# Matching a desired minimum direct gap within a set of crystals that contain tellurium

Among 13 crystals that contain tellurium, one with a minimum direct gap of 3.947 eV (tolerance 0.080 eV) is sought. Candidates are calculated one after the other with PBE0@PBE in GPAW 26.7.0. Before these calculations, all structures were relaxed with PBEsol.

To guide the choice, the table below gives the known mean atomic mass of every candidate.

| candidate | structure | mean atomic mass (u) |
|---|---|---|
| Y2TeSe2 | I-4m2 | 92.67 |
| YAgTe2 | P-42_1m | 112.99 |
| Zn3TeSe2 | P3m1 | 80.28 |
| CdTe | wurtzite | 120.00 |
| AgInTe2 | I-42d | 119.47 |
| Y8Te3SO8 | P4/mmm | 62.70 |
| Cd4TeS3 | Cm | 84.18 |
| MgZn2Cd3Te6 | P3m1 | 104.82 |
| Li2Te | antifluorite | 47.16 |
| LuTlTe2 | R-3m | 158.64 |
| Mg2ZnHgTe4 | Cm | 103.12 |
| Sr2ZnTeO6 | C2/m | 46.42 |
| Mg7ZnTe2Se6 | Amm2 | 60.28 |

Since earlier results for crystals that contain tellurium show that a higher mean atomic mass mostly goes with a smaller minimum direct gap, the mean atomic mass serves as a guide in this search. We start with Y2TeSe2, which gives 2.283 eV. The result lies below the target. We therefore move to a lower mean atomic mass and calculate Sr2ZnTeO6 (46.42 u), which yields 3.968 eV. The search is complete after two runs, with this crystal as the result.